Using VASP 6.6.1 with LAK, we calculate the Fermi velocity of 10 crystals that contain lithium one at a time, until one reaches 6.87 ×10⁵ m/s within 0.20 ×10⁵ m/s.

From earlier calculations, the mean nearest-neighbour distance of each candidate is already known. The values are listed below.

```json
[
  {"candidate": "Li2AlRh (F-43m)", "mean nearest-neighbour distance (Å)": 2.60},
  {"candidate": "Li2GaAu (F-43m)", "mean nearest-neighbour distance (Å)": 2.71},
  {"candidate": "Li2CuGe (F-43m)", "mean nearest-neighbour distance (Å)": 2.58},
  {"candidate": "Li2GaIr (F-43m)", "mean nearest-neighbour distance (Å)": 2.60},
  {"candidate": "LiMgH2 (P4/mmm)", "mean nearest-neighbour distance (Å)": 2.04},
  {"candidate": "LiCu (CsCl type)", "mean nearest-neighbour distance (Å)": 2.56},
  {"candidate": "LiMg2Ga (Heusler)", "mean nearest-neighbour distance (Å)": 2.88},
  {"candidate": "Li2AuSn (F-43m)", "mean nearest-neighbour distance (Å)": 2.85},
  {"candidate": "LiNiO2 (P4/mmm)", "mean nearest-neighbour distance (Å)": 1.92},
  {"candidate": "Li2AlAg (F-43m)", "mean nearest-neighbour distance (Å)": 2.75}
]
```

The choice is guided by what earlier results show for crystals that contain lithium. Within this group, a larger mean nearest-neighbour distance mostly comes with a higher Fermi velocity.

For LiCu, the first crystal we calculate, the Fermi velocity is 8.41 ×10⁵ m/s.

That lies above the target, so we look for a smaller mean nearest-neighbour distance. The choice is LiMgH2, whose mean nearest-neighbour distance is 2.04 Å, and the result is 6.74 ×10⁵ m/s.

With this, the target of 6.87 ×10⁵ m/s is met, and the search among the crystals ends.